**Screening crystals of four elements for a crystal with a given maximum zone-centre phonon frequency without LO shift**

Which of 11 crystals of four elements has a maximum zone-centre phonon frequency without LO shift of 419 cm⁻¹, within 20 cm⁻¹? We answer this by calculating candidates one by one with SevenNet-l3i5 in SevenNet. For each candidate the volume per atom is already known from earlier calculations. These values are collected below.

| candidate | structure | volume per atom (Å³) |
|---|---|---|
| Mg3ZnSi2O8 | Pmc2_1 | 10.772 |
| Cs2AuPtO6 | Fm-3m | 15.565 |
| TiAlBi2O6 | C2/m | 11.918 |
| HfWCN | P3m1 | 11.115 |
| SiGeSn4O8 | P3m1 | 16.854 |
| MgZn2CdS4 | Amm2 | 23.491 |
| LiDy4Cd2Re | R-3m | 24.587 |
| ZrHfCrN3 | P3m1 | 10.822 |
| GaTlCu2S4 | I-4 | 20.968 |
| Ti2VCN2 | I4mm | 9.517 |
| Tl2Cd2CuO6 | I4/mmm | 14.063 |

The choice is guided by a trend seen in earlier results for crystals of four elements: a larger volume per atom mostly comes with a lower maximum zone-centre phonon frequency without LO shift.

We begin with TiAlBi2O6, which gives 626 cm⁻¹. This is too high, so we turn to a crystal with a larger volume per atom: Cs2AuPtO6, with 15.565 Å³. It gives 429 cm⁻¹. This is the crystal that was sought, so the search ends here.